# Matching a required electron affinity within films with (010) faces that contain oxygen

I ask which of 11 films with (010) faces that contain oxygen has an electron affinity of 2.73 eV, within 0.10 eV, and calculate the electron affinity for one candidate at a time with HSE06@PBE in GPAW 26.7.0. The structures used here had been relaxed beforehand with PBEsol, not with the method of the calculations themselves.

The following table collects the band gaps of the candidates, taken from earlier calculations.

| candidate | crystal structure | film | band gap (eV) |
|---|---|---|---|
| LaYO3(010) | – | 8 Å, La at the surface | 4.3 |
| Al2SiGeO7(010) | Cm | 3.9 Å | 3.0 |
| Li2AlGaO4(010) | C2/m | 5.7 Å | 4.7 |
| ZrHfSO3(010) | – | 10 Å, S at the surface | 3.7 |
| NaLiAl2O4(010) | C2/m | 5.7 Å | 5.2 |
| HfSnO4(010) | P2_1/m | 6.9 Å | 4.4 |
| TaNbO5(010) | Cm | 9.6 Å | 4.1 |
| Nb2O5(010) | Pmmn | 19.3 Å | 3.0 |
| Cd2SnO4(010) | Pbam | 10.0 Å | 2.0 |
| YTaO4(010) | P2/c | 16.3 Å | 6.0 |
| Li2PdO2(010) | Immm | 7.6 Å | 2.9 |

The choice is guided by a trend seen earlier for films with (010) faces that contain oxygen. Where the band gap is larger, the electron affinity is mostly smaller. The first candidate is ZrHfSO3(010), and its electron affinity comes out as 3.96 eV. Since the result lies above the target, I choose a candidate with a larger band gap. It is Li2AlGaO4(010) (4.7 eV), and the result is 2.72 eV. This crystal fits 2.73 eV, and it ends the search after two runs.